To find the biaxial strain in the (110) plane for which the band gap of Sr2TiSnO6 (Fm-3m) is 3.014 eV (within 0.005 eV), I ran a series of PBE calculations in CP2K. Only -0.5, 0, +0.5 and +1 % can be used as settings.

The first run, at 0 %, gives 3.000 eV. The value is too low. Since one run alone does not indicate the direction, I tried +0.5 % next and obtained 2.928 eV. That moved the result away from the target, so the next run was on the other side, at -0.5 %. It yields 3.013 eV. This is within the tolerance of the target, so I stopped the search here.